Among 12 crystals that contain aluminium, we looked for one with a Young's modulus of 117.19 GPa, within 7.00 GPa. The Young's modulus was calculated with PBE in VASP 6.6.1, candidate by candidate.

The formation energy of every candidate was already known from earlier calculations. Here they are.

```
candidate	formation energy (eV/atom)
Al3InSb2As2 (Pmm2)	-0.25
AlGa2SbAs2 (I-4m2)	-0.30
AlGaIn2P4 (Pmm2)	-0.36
AlFe (CsCl type)	-0.34
TaAlFe2 (Heusler)	-0.46
Al12SbAsP10 (Amm2)	-0.56
AlInSbP (Pm)	-0.20
Al2AsP (P2_13)	-0.39
ScAl2InO6 (R3)	-2.70
AlIn3As4 (P-43m)	-0.29
Al2InAsP2 (Cm)	-0.44
AlGa2As2P (P3m1)	-0.41
```

The choice followed earlier results for crystals that contain aluminium. In these, the Young's modulus was mostly lower where the formation energy was higher.

1. A first calculation on AlGa2SbAs2 gave a Young's modulus of 87.55 GPa.
2. The value fell short, so we moved to a lower formation energy. Al12SbAsP10, at -0.56 eV/atom, gave 112.12 GPa.

This crystal met the target of 117.19 GPa. The search ended.